Screening crystals with the zinc-blende structure for a particular band gap

The task is to find, among 10 crystals with the zinc-blende structure, one whose band gap equals 1.6 eV to within 0.1 eV. Candidates are calculated one after another with G0W0@PBE, using VASP. Relaxation of the crystal structures preceded these calculations and was carried out with LDA.

For each candidate, the mean atomic mass is available in advance, as shown here.

| candidate | mean atomic mass (u) |
|---|---|
| GaAs | 72.3 |
| AlN | 20.5 |
| CdSe | 95.7 |
| BeTe | 68.3 |
| GaP | 50.3 |
| SrO | 51.8 |
| BAs | 42.9 |
| CdTe | 120.0 |
| BSb | 66.3 |
| MgO | 20.2 |

Among crystals with the zinc-blende structure, previous calculations indicate that a higher mean atomic mass usually goes with a smaller band gap. This trend informs which candidate to examine next.

For BeTe, the first crystal examined, the result is 2.7 eV.

Too high, then. Moving to a higher mean atomic mass leads to CdSe (95.7 u), for which the calculation returns 1.4 eV.

Too low, then. Moving to a lower mean atomic mass leads to GaAs (72.3 u), for which the calculation returns 1.6 eV.

This is the crystal the search was meant to find, and it took three runs to reach it.